Finding the pressure that gives Ni4SiGe3 (Pm) a chosen mean nearest-neighbour distance

Let me now determine at which pressure the mean nearest-neighbour distance of Ni4SiGe3 (Pm) equals 2.3038 Å to within 0.0009 Å. I calculate it with PBEsol, running VASP. The runs I have available cover 0, 1.5, 3 and 6 GPa and nothing in between.

I begin at 0 GPa, which gives 2.3088 Å.

Since the value is too high and pressure usually brings the atoms closer together, I shift to 1.5 GPa. The result there is 2.3039 Å.

That is within the tolerance, so I stop here.